Using PBEsol in VASP, we look for the biaxial strain in the (0001) plane that brings the band gap of AlInO3 (R3) to 2.0 eV, within 0.1 eV. We're limited here, because the only settings available for a run are 0, +0.75, +1.5 and +2.25 %.

Beginning at 0 %, the result is 2.4 eV.

The first run lay at the limit of the available settings, and its value is too high. Of the settings left, +0.75 % is taken next. The result is 2.3 eV.

The last step helped but fell short, so the next run is at +1.5 %, further along. It gives 2.2 eV.

We're heading in the right direction, just not far enough yet. Going on to +2.25 % gives 2.0 eV.

That result is within the tolerance, and the search ends.

If you want the whole sequence at a glance, every run so far is in the table below, in the order it was made.

| strain (%) | band gap (eV) |
|---|---|
| 0 | 2.4 |
| 0.75 | 2.3 |
| 1.5 | 2.2 |
| 2.25 | 2.0 |